### The strain along [100] under uniaxial stress required for a chosen volume per atom in Mg2GeSnO4 (Cm)

The task is to find the strain along [100] under uniaxial stress that puts the volume per atom of Mg2GeSnO4 (Cm) at 13.00 Å³, with a tolerance of 0.01 Å³. We calculate with rev-vdW-DF2, using VASP 6.6.1. The available settings are -3, -2, -1 and 0 %. There are no runs at any other setting.

Starting point: -3 %, which gives 12.84 Å³.

We know that stretching a crystal usually gives it more volume. With the current value too low, that points to -1 %, and the run there gives 12.95 Å³.

Draw a straight line through the last two points: it hits the target near -0.1 %. We take 0 %, the closest setting, and get 13.01 Å³.

Inside the tolerance. The search finishes after three runs.

The table lists every run described above, in the order in which they were made.

```json
[
  {"strain (%)": -3, "volume per atom (Å³)": 12.84},
  {"strain (%)": -1, "volume per atom (Å³)": 12.95},
  {"strain (%)": 0, "volume per atom (Å³)": 13.01}
]
```